## Finding a target band gap for MgSn5O6 (Pm) by varying the pressure

Here we search for the pressure that gives MgSn5O6 (Pm) a band gap of 1.251 eV, with a tolerance of 0.040 eV, by running HSE06@PBE calculations in GPAW. Before these calculations, the crystal structures had been relaxed with a different method, r2SCAN+D3(BJ). Runs are available at 0, 2.5, 5 and 7.5 GPa and at no other settings.

We start at 0 GPa and get 1.548 eV. The value from the first run, made at the end of the range, is too high. The remaining settings all lie on one side, so 5 GPa comes next. It yields 1.027 eV. Drawing a straight line through the last two results, we expect the target near 2.9 GPa. We run at 2.5 GPa, the closest setting we can use, and get 1.264 eV. This result is close enough to the target, so the search stops after three runs.